### Dependence of the volume per atom of TiIr2RuO8 (Pmmm) on biaxial strain in the (001) plane

A target volume per atom of 11.178 Å³ for TiIr2RuO8 (Pmmm), within 0.020 Å³, is approached by varying the biaxial strain in the (001) plane, with each run computed using MACE-MPA-0 in MACE. The search was confined to the discrete settings -1, 0, +1 and +2 %.

A value of 10.884 Å³ results from the initial calculation at -1 %.

The value obtained so far was too low. Since stretching a crystal usually gives it more volume, the search was moved to 0 %, where 11.026 Å³ was obtained.

The target is estimated at roughly +1.1 % by a straight line through the last two points. The calculation is performed at the nearest available setting, +1 %, giving 11.177 Å³.

The result falls within the tolerance, and the search was terminated at this point.

A complete list of the runs, in order of execution, is provided in the following table.

| strain (%) | volume per atom (Å³) |
|---|---|
| -1 | 10.884 |
| 0 | 11.026 |
| 1 | 11.177 |